Calculations with r2SCAN+rVV10 in VASP were used to locate the strain along [001] under uniaxial stress at which the mean nearest-neighbour distance of W2MoSi6 (C222) came to 2.5294 Å, within 0.0010 Å. Only the settings -1.5, -1, -0.5 and 0 % were available for the calculations.

A first calculation was performed at 0 % and yielded 2.5548 Å. It is known that stretching a crystal usually moves its atoms apart. As the current value was too high, −1 % was tried next and yielded 2.5374 Å. Drawing a straight line through the last two points gave an estimate of about −1.46 %. The nearest available setting was −1.5 %, which gave 2.5287 Å. The result was accordingly accepted as matching the target of 2.5294 Å, and the search was stopped.